This search looks among 8 films that contain caesium for one with an ionisation energy of 6.0 eV, within 0.2 eV. Candidates are calculated one by one with HSE06 in VASP. Before these calculations, the structures had been relaxed with PBE.

The band gap of every candidate is known from earlier calculations. We list them below.

| candidate | crystal structure | film | band gap (eV) |
|---|---|---|---|
| CsI(110) | CsCl type | 6.6 Å | 4.3 |
| Cs2TeCl6(111) | Fm-3m | 12.5 Å | 3.7 |
| Cs2CdF4(001) | I4/mmm | 14.9 Å | 5.9 |
| CsRbICl(11-20) | R3m | 10.2 Å | 4.5 |
| Cs2O(11-20) | R-3m | 6.4 Å | 1.4 |
| Cs5Sr2BiSb2(100) | I4mm | 12.0 Å | 0.5 |
| CsRbI2(11-20) | – | 11 Å, Rb at the surface | 4.4 |
| Cs2CdCl4(100) | I4/mmm | 10.8 Å | 4.4 |

For films that contain caesium, earlier results link the band gap and the ionisation energy. A larger band gap mostly means a higher ionisation energy. The choice of candidates follows this rule.

We start with Cs2O(11-20), which gives 2.9 eV. This is under the target. Next is CsRbICl(11-20), with a larger band gap of 4.5 eV. The result is 5.9 eV. This is the crystal we were looking for. No more candidates are needed.